This example asks at which shear strain between [1-100] and [11-20] the mean nearest-neighbour distance of GaAgO2 (R-3m) equals 2.0280 Å, to within 0.0020 Å. We answer it by calculations in VASP 6.6.1 with rMS-RPBEl. Calculations are available only at the following settings: 0, +2.25, +4.5 and +6.75 %.

Our starting point is 0 %, which gives 2.0413 Å.

Since the first run already sat at one end of the range of settings and its value was too high, the remaining candidates all lie on one side of it. Of these, +4.5 % comes next, and it gives 2.0166 Å.

A linear estimate from the last two runs puts the target at about +2.4 %. The nearest setting we can use is +2.25 %, and it gives 2.0290 Å.

The result lies within the tolerance, so no further runs are needed.